## Biaxial strain in the (0001) plane required for a target density in GeTe (R3m)

At which biaxial strain in the (0001) plane does GeTe (R3m) have a density of 6.25 g/cm³, within 0.01 g/cm³? This is determined with PBEsol calculations in VASP. Calculations can be set up at -1.5, 0, +1.5 and +3 % and at no other settings.

The search begins at 0 %, with a result of 6.35 g/cm³.

The current value is too high, and stretching a crystal usually lowers its density. The search therefore moves to +3 %. The result there is 6.15 g/cm³.

The last two runs, joined by a straight line, meet the target at roughly +1.5 %. The next run is at +1.5 %: 6.25 g/cm³.

With this result inside the tolerance, the search ends. It took three runs.